Among 10 films that contain zirconium, one is sought whose density of states near the Fermi level lies within 0.03 states/eV per atom of 0.50 states/eV per atom. Candidates are calculated one after the other, using PBEsol in the unnamed code.

The mean nearest-neighbour distances of the candidates come from earlier calculations. They are as follows.

```
candidate	crystal structure	film	mean nearest-neighbour distance (Å)
Zr2S(11-20)	CdI2 type	3.5 Å	2.555
Zr3Ti2C5(110)	–	8 Å, Ti at the surface	2.184
ZrO(10-11)	P-62m	5.2 Å	2.091
Zr2Ag(001)	I4/mmm	17.9 Å	2.968
Zr3FeCo2B3C3(100)	–	10 Å, Fe at the surface	1.819
ZrCo6Si6(10-11)	P6/mmm	3.7 Å	2.281
Zr2Ti2VN5(010)	Imm2	6.5 Å	2.084
ZrTi2N2O(110)	I4mm	6.6 Å	2.068
ZrTiSi2(010)	Pmn2_1	20.1 Å	2.510
ZrTaCu(100)	I4mm	5.8 Å	2.639
```

For films that contain zirconium, the mean nearest-neighbour distance and the density of states near the Fermi level mostly rise together. Earlier results show this. The choice of the next candidate follows it. The first candidate is ZrTaCu(100). Its density of states near the Fermi level comes out at 1.15 states/eV per atom. Above the target. The search turns to Zr2Ti2VN5(010), whose mean nearest-neighbour distance is 2.084 Å, a smaller value. Its result is 0.52 states/eV per atom. This crystal is the match. The search took two runs.